# Locating a specified minimum optical phonon frequency among crystals that contain silicon

This memo records a search among 10 crystals that contain silicon for a minimum optical phonon frequency of 195.66 cm⁻¹ within 7.00 cm⁻¹, calculating one candidate at a time with LDA in VASP. Volume per atom for each candidate, from earlier calculations:

<table>
<tr><th>candidate</th><th>structure</th><th>volume per atom (Å³)</th></tr>
<tr><td>W3Si4Ge2</td><td>C2/m</td><td>13.7</td></tr>
<tr><td>Si3Ge4Sn</td><td>Pmm2</td><td>22.6</td></tr>
<tr><td>PdPt3Si4</td><td>Pm</td><td>14.7</td></tr>
<tr><td>Si3Ge</td><td>P2/m</td><td>20.3</td></tr>
<tr><td>SiGeSe2S2</td><td>C2</td><td>23.2</td></tr>
<tr><td>PtMoSi</td><td>half-Heusler</td><td>16.6</td></tr>
<tr><td>ZrHfSi2O8</td><td>I-4m2</td><td>10.6</td></tr>
<tr><td>Cd3SiTe</td><td>Pmmm</td><td>23.6</td></tr>
<tr><td>SiC</td><td>P6_3mc</td><td>10.2</td></tr>
<tr><td>CoSi2</td><td>fluorite</td><td>12.3</td></tr>
</table>

For crystals that contain silicon, earlier results show that those with a larger volume per atom mostly have a lower minimum optical phonon frequency. The next candidate is chosen on this basis.

1. The search starts with W3Si4Ge2, which gives 123.00 cm⁻¹.
2. To raise the value, a crystal with a smaller volume per atom is taken: SiC, at 10.2 Å³. Its result is 191.12 cm⁻¹.

This crystal satisfies the requirement, so no further candidates are checked. Total: two runs.